## Target volume per atom among crystals that contain lanthanum

The search covers 11 crystals that contain lanthanum, with a target volume per atom of 33.5 Å³ and a tolerance of 0.6 Å³. The volume per atom of one candidate at a time is calculated with PBEsol in VASP 6.6.1. For every candidate, the mean atomic mass is known in advance, as listed here.

| candidate | structure | mean atomic mass (u) |
|---|---|---|
| La2AlInO6 | R-3 | 51.56 |
| LaIn3Si2 | P6/mmm | 89.92 |
| La2AsO2 | I4/mmm | 76.95 |
| La2NbZnO6 | P4/mmm | 53.21 |
| LaCeOs4 | F-43m | 173.33 |
| LaCeRu4 | F-43m | 113.88 |
| La3Rh2 | R-3 | 124.51 |
| La6ZnInC2 | P4/mmm | 103.77 |
| LaCeH4 | R-3m | 47.18 |
| BaLa2Zr | P-6m2 | 126.59 |
| LaSc2BiO6 | P4/mmm | 53.38 |

As a guide, earlier data on crystals that contain lanthanum show that the volume per atom is mostly larger for those whose mean atomic mass is higher.

1. The first candidate is La2AlInO6, with a calculated volume per atom of 12.3 Å³.
2. Too low. Moving to a higher mean atomic mass, the next candidate is BaLa2Zr (126.59 u), with a result of 33.3 Å³.

The result agrees with the target of 33.5 Å³ within the tolerance. The search ends with this crystal.